The question here is at which biaxial strain in the (001) plane the volume per atom of HgSe (zinc blende) reaches 27.975 Å³, within 0.030 Å³. I answered it with Stillinger-Weber calculations in LAMMPS. Keep in mind that we can run it at -0.75, 0, +0.75 and +1.5 %, and at no other setting.

I started at 0 %, which gave 28.150 Å³. The value so far is too high. Since stretching a crystal usually gives it more volume, the next setting belongs on the side that corrects this, so I tried -0.75 %, which gives 27.979 Å³. That meets the target within the tolerance, so there was no need to go further. In all, the search used two runs.